Here's a search through 12 germanium-doped crystals for a change in volume per atom of 2.58 % (tolerance 0.10 %). Each change in volume per atom is a PBEsol calculation in VASP, done one candidate at a time.

For each candidate, the distance to the site's neighbours is already available from earlier calculations:

```
candidate	crystal structure	defect	mean distance to neighbours (Å)
SnSiO4	P-42_1m	Ge-doped, cell of 24 atoms	1.921
B2PN	R3m	Ge-doped, cell of 52 atoms	1.853
AlB2Sb2As	P3m1	Ge-doped, cell of 24 atoms	2.040
Ga2InN3	I-4m2	Ge-doped, +2% biaxial strain in the (001) plane, cell of 30 atoms	1.913
CaMg2Bi2	P-3m1	Ge-doped, cell of 30 atoms	2.872
Ni2SiO4	spinel	Ge-doped, cell of 28 atoms	1.790
AlSb	wurtzite	Ge-doped, cell of 36 atoms	2.717
Al4Sb3As	P-43m	Ge-doped, cell of 32 atoms	2.462
Al3Ga2InP6	Pm	Ge-doped, cell of 24 atoms	2.413
Al2GaN3	Cm	Ge-doped, cell of 36 atoms	1.937
Al4As3P	Amm2	Ge-doped, cell of 32 atoms	2.466
Na2Mg2SbAs	Pmma	Ge-doped, cell of 24 atoms	3.004
```

Looking at earlier results for germanium-doped crystals, those with a larger distance to the site's neighbours tend to have a smaller change in volume per atom. I used that to pick candidates.

Ge-doped Na2Mg2SbAs comes first, at −1.94 %.

The value falls short, so the search moves to a smaller distance to the site's neighbours. Ge-doped B2PN, with 1.853 Å, comes out at 2.62 %.

This crystal fits 2.58 %, which means the search is over after two runs.